We look for the pressure at which HfSn3O6 (P4/mmm) has a mean nearest-neighbour distance of 2.191 Å, within 0.001 Å. The runs use PBEsol in VASP. The available settings are 0, 2, 4 and 6 GPa. No other settings can be run.

First run: 4 GPa, giving 2.183 Å. The current value is too low, and pressure usually brings the atoms closer together. We therefore try 0 GPa and get 2.199 Å.

A linear estimate from the last two runs points to about 2.0 GPa. We run the nearest setting, 2 GPa, and get 2.191 Å. This lies within the tolerance of the target. The search took three runs.